The aim of this search is to find the biaxial strain in its plane at which the mean nearest-neighbour distance of TaWS4 (single layer) reaches 2.4461 Å, within 0.0020 Å. Each setting is checked by a calculation with PBE in GPAW 26.7.0. The available settings are -3, -1.5, 0, +1.5 and +3 %, and runs at any other setting are not possible.

At 0 %, the starting point, the result is 2.4365 Å. It is known that stretching a crystal usually moves its atoms apart. With the value so far too low, the workflow continues on the side this indicates and calculates +1.5 %, which yields 2.4469 Å. This meets the target within the allowed tolerance, and the search ends with two runs in total. Interpolation between the runs gives about +1.38 % as the setting for exactly 2.4461 Å.